Locating a given mean nearest-neighbour distance among crystals of 5 elements

Out of 14 crystals of 5 elements, the search looks for one with a mean nearest-neighbour distance of 2.342 Å ± 0.030 Å. Each candidate is calculated in turn with r2SCAN in the unnamed plane-wave code.

The following table gives the known mean atomic mass for all candidates.

```json
[
  {"candidate": "CdCuAgSnSe4", "structure": "I-4", "mean atomic mass (u)": 89.8},
  {"candidate": "Na4Ag3AuTe2Se2", "structure": "Fmm2", "mean atomic mass (u)": 85.5},
  {"candidate": "Ti6WMoC2N2", "structure": "C2", "mean atomic mass (u)": 51.6},
  {"candidate": "BaMg3Nb2Al2O12", "structure": "I4mm", "mean atomic mass (u)": 32.1},
  {"candidate": "Ag10P2S8ICl3", "structure": "Cm", "mean atomic mass (u)": 67.9},
  {"candidate": "Sr2Fe2Se2OF2", "structure": "I4/mmm", "mean atomic mass (u)": 55.4},
  {"candidate": "Sr4AlGa3Si4H4", "structure": "P3m1", "mean atomic mass (u)": 43.9},
  {"candidate": "Sr2Ti2Sb2OF2", "structure": "I4/mmm", "mean atomic mass (u)": 63.2},
  {"candidate": "ScAlInBP4", "structure": "Cm", "mean atomic mass (u)": 40.2},
  {"candidate": "Mg2SiGeSn2O10", "structure": "Cm", "mean atomic mass (u)": 34.2},
  {"candidate": "CdCuAgGeTe4", "structure": "I-4", "mean atomic mass (u)": 108.4},
  {"candidate": "Ga3InAsPN2", "structure": "Cm", "mean atomic mass (u)": 57.2},
  {"candidate": "ScAlIn4As2N4", "structure": "P3m1", "mean atomic mass (u)": 61.4},
  {"candidate": "YScAl2In4N8", "structure": "Fmm2", "mean atomic mass (u)": 47.4}
]
```

For crystals of 5 elements, earlier results indicate that mean atomic mass and mean nearest-neighbour distance mostly rise together. Candidates with a higher mean atomic mass are therefore expected to have a larger mean nearest-neighbour distance. The search starts with Mg2SiGeSn2O10, which gives 1.889 Å. Too low, so the search moves to a higher mean atomic mass. Ag10P2S8ICl3, with 67.9 u, gives 2.359 Å. The result is close enough to 2.342 Å, so this is the crystal that was looked for. The search took two runs.